At which biaxial strain in the (0001) plane does the volume per atom of HfSe2 (CdI2 type) reach 23.58 Å³, within 0.08 Å³? Calculations with PBE+D3(BJ) in VASP answer this. Results can be obtained at -3, -2, -1 and 0 % only.

A first calculation at 0 % yields 24.21 Å³. So far the value is too high. It is known that stretching a crystal usually gives it more volume. This points to -2 % as the next setting. The result is 23.42 Å³.

The results at -2 % and 0 % lie on either side of the target. The run at -1 % lies between them and gives 23.81 Å³. The target 23.58 Å³ is bracketed by two neighbouring settings, -2 % and -1 %. Both results lie outside the tolerance. So no setting is found. The closest is -2 %, which gives 23.42 Å³. Linear interpolation suggests about -1.6 %.